Calculations with PET-MAD-S 1.6 in UPET are used to find the strain along [100] under uniaxial stress that brings the density of WMo2Si6 (C222) to 7.48 g/cm³, within 0.01 g/cm³. Calculations can be done at -2, -1, 0, +1 and +2 % and at no other setting.

The search begins at 0 %, with a result of 7.57 g/cm³.

It is known that stretching a crystal usually lowers its density. With the current value too high, the search continues at +2 %, which yields 7.48 g/cm³. This agrees with 7.48 g/cm³ to within the tolerance, and the search is complete.